The question is at which pressure the band gap of SnPbB12 (P4/mmm) equals 0.877 eV, to within 0.004 eV. It is answered by PBE calculations carried out in VASP 6.6.1. Runs are available only at the following settings: 0, 3, 6 and 12 GPa.

The first run is made at 0 GPa and gives 0.832 eV.
The first run used a setting at one end of the available range and gave a value below the target. Only settings on one side remain. The next run uses 6 GPa and gives 0.876 eV.
The result agrees with the target of 0.877 eV within the tolerance. The search is complete after two runs.